### Finding the strain along [100] under uniaxial stress at which AlGa2N3 (Immm) reaches a target maximum zone-centre phonon frequency without LO shift

Target: a maximum zone-centre phonon frequency without LO shift of 614.09 cm⁻¹ for AlGa2N3 (Immm), with a tolerance of 2.00 cm⁻¹. We vary the strain along [100] under uniaxial stress and calculate each case with PBEsol in VASP 6.6.1. The available runs are at -3, -2, -1 and 0 % only.

The first calculation is at -2 %, and it gives 624.92 cm⁻¹. That is too high. One run does not tell us which way to go, so we try -3 % next and get 635.47 cm⁻¹. Fit a straight line to the last two results and the target lands at roughly -1.0 %. At -1 %, the nearest setting, we get 614.58 cm⁻¹. The result matches 614.09 cm⁻¹ within the tolerance, which ends the search after three runs.